Runs with PET-MAD-S 1.6 in UPET were used to locate the biaxial strain in the (001) plane at which the density of HfTi2TaSi4 (Pmmm) equals 7.700 g/cm³ to within 0.010 g/cm³. Calculations can only be done at -1, 0, +1 and +2 %.

I started at 0 %, which gives 7.598 g/cm³.

So far the value is too low. The next setting follows from the fact that stretching a crystal usually lowers its density, which points to −1 %. Its result is 7.696 g/cm³.

This is close enough to 7.700 g/cm³, and the search ends after two runs.